# Finding the pressure that gives Al3In3Sb4P2 (P3m1) the wanted lattice parameter c

The aim of this search is the pressure that brings the lattice parameter c of Al3In3Sb4P2 (P3m1) to 21.053 Å within 0.010 Å. All runs use PBEsol in VASP. For this question I am limited to the settings 0, 0.5, 1 and 2 GPa, and I cannot place runs between them.

I started at 0 GPa, which gives 21.174 Å. The value so far was too high. Since pressure usually shortens the lattice parameters, I moved to 0.5 GPa, on the side this points to, and obtained 21.112 Å. The linear estimate from the last two runs is about 0.98 GPa. At 1 GPa, the nearest setting I can use, the result is 21.052 Å. With 21.052 Å at 1 GPa, the target of 21.053 Å is met. In all I made three runs.